Density of YSc3In2N6 (Amm2) as a function of biaxial strain in the (001) plane

Target: a density of 6.302 g/cm³ for YSc3In2N6 (Amm2), within 0.010 g/cm³. Setting: biaxial strain in the (001) plane. Method: PBEsol in Quantum ESPRESSO 7.5. Runs can be done only at -3.6, -2.4, -1.2 and 0 %, and at no other settings.

At −1.2 %, the first result is 6.185 g/cm³. So far the result is too low, and stretching a crystal usually lowers its density. That points to −3.6 %, and the run there gives 6.300 g/cm³. This result is within tolerance, and the search is done.